### Search over biaxial strain in the (001) plane for a target mean nearest-neighbour distance in GaBAs2 (P-4m2)

This entry records the search for the biaxial strain in the (001) plane at which the mean nearest-neighbour distance of GaBAs2 (P-4m2) reaches 2.2581 Å, within 0.0020 Å. Each run is a MACE-MPA-0 calculation performed in MACE. Calculations are available only at the following settings: -2.4, -1.2, 0, +1.2 and +2.4 %.

A first calculation at -2.4 % returns 2.2168 Å.

So far the result is too low. It is known that stretching a crystal usually moves its atoms apart. The search therefore moves to -1.2 %, which yields 2.2270 Å.

From the last two runs, a linear estimate puts the target at about +2.5 %. Of the settings available, +2.4 % lies closest, and there the result is 2.2584 Å.

This lies within the tolerance around the target of 2.2581 Å, and the search ends after three runs.